Using PET-OMat-S in UPET, the surface energy is calculated candidate by candidate until one of the 11 films with (111) faces comes within 0.05 J/m² of 1.87 J/m².

The table below lists the mean nearest-neighbour distance of each candidate, taken from earlier calculations.

```json
[
  {"candidate": "Ir2P(111)", "crystal structure": "antifluorite", "film": "6.5 Å", "mean nearest-neighbour distance (Å)": 2.3807},
  {"candidate": "Ag3Pd(111)", "crystal structure": "Cu3Au type", "film": "4.7 Å", "mean nearest-neighbour distance (Å)": 2.7972},
  {"candidate": "MnPt3(111)", "crystal structure": "Cu3Au type", "film": "4.5 Å", "mean nearest-neighbour distance (Å)": 2.7041},
  {"candidate": "MgZr3(111)", "crystal structure": "Cu3Au type", "film": "10.2 Å", "mean nearest-neighbour distance (Å)": 3.0528},
  {"candidate": "La3Sn(111)", "crystal structure": "Cu3Au type", "film": "5.8 Å", "mean nearest-neighbour distance (Å)": 3.3359},
  {"candidate": "Ag(111)", "crystal structure": "fcc", "film": "21.5 Å", "mean nearest-neighbour distance (Å)": 2.9296},
  {"candidate": "Al3Cu(111)", "crystal structure": "Cu3Au type", "film": "9.1 Å", "mean nearest-neighbour distance (Å)": 2.6888},
  {"candidate": "Ni(111)", "crystal structure": "fcc", "film": "4.1 Å", "mean nearest-neighbour distance (Å)": 2.4240},
  {"candidate": "CoPt3(111)", "crystal structure": "Cu3Au type", "film": "6.6 Å", "mean nearest-neighbour distance (Å)": 2.6943},
  {"candidate": "Be2B(111)", "crystal structure": "antifluorite", "film": "15.8 Å", "mean nearest-neighbour distance (Å)": 1.9564},
  {"candidate": "Ti2Ni(111)", "crystal structure": "antifluorite", "film": "13.3 Å", "mean nearest-neighbour distance (Å)": 2.5035}
]
```

Earlier results for films with (111) faces show that those with a larger mean nearest-neighbour distance mostly have a lower surface energy. This guides the choice of candidates. The first candidate is La3Sn(111), and its surface energy comes out as 0.62 J/m². That is too low, so a crystal with a smaller mean nearest-neighbour distance comes next: Ir2P(111), with 2.3807 Å. It gives 1.89 J/m². With this result, the search has found its crystal.